### Setting the shortest interatomic distance of TiC (rock salt) by isotropic strain

The shortest interatomic distance of TiC (rock salt) depends on the isotropic strain. Target: 2.302 Å, tolerance 0.008 Å. Each run is a PBE calculation in the unnamed code. The calculations cover -1.19, 0, +3.02, +4.16 and +5.97 %. No other settings are available.

At 0 %, the first calculation gives 2.166 Å.

The last result was too low. The next step follows because stretching the lattice lengthens the bonds. It is +4.16 %, which gives 2.256 Å.

The last two points, joined by a straight line, hit the target near +6.3 %. Next run: +5.97 %. Result: 2.296 Å.

The target was 2.302 Å. This result is within the tolerance, so the search stops.